# Which of the point defects in crystals that contain molybdenum has the wanted change in volume per atom

We search 10 point defects in crystals that contain molybdenum for a change in volume per atom of 2.389 %, within 0.100 %, calculating one candidate at a time with rev-vdW-DF2 in VASP.

The candidates and their distances to the site's neighbours, as found in earlier calculations, are these:

| candidate | crystal structure | defect | mean distance to neighbours (Å) |
|---|---|---|---|
| Mo4Se5S3 | P3m1 | W-doped, cell of 36 atoms | 2.479 |
| Mo4Te5Se3 | Pm | S-doped, cell of 24 atoms | 2.441 |
| TiMo3Te6Se2 | P3m1 | 16.7% Sb | 3.050 |
| TaMoTe4 | P-6m2 | Sc-doped, cell of 24 atoms | 2.844 |
| WMoTe3Se | P-3m1 | S-doped, cell of 36 atoms | 2.415 |
| TaWMo2Se8 | P-6m2 | Cr-doped, cell of 36 atoms | 2.467 |
| Mo2TeSe2S | P3m1 | 25% Cl | 2.592 |
| W3MoSe4S4 | Pm | P-doped, cell of 24 atoms | 2.422 |
| NbMoTe2Se2 | P3m1 | Fe-doped, cell of 24 atoms | 2.569 |
| TaMo3Se8 | P-6m2 | Te-doped, cell of 36 atoms | 2.720 |

Among point defects in crystals that contain molybdenum, a larger distance to the site's neighbours has mostly gone with a larger change in volume per atom in earlier results, and the search uses this.

We begin with Te-doped TaMo3Se8. Its change in volume per atom comes out as 0.998 %. The last value is too low. A larger distance to the site's neighbours points to TiMo3Te6Se2 with 16.7% Sb, at 3.050 Å, which gives 2.336 %. With a value this close to the target of 2.389 %, this crystal is the answer, found after two runs.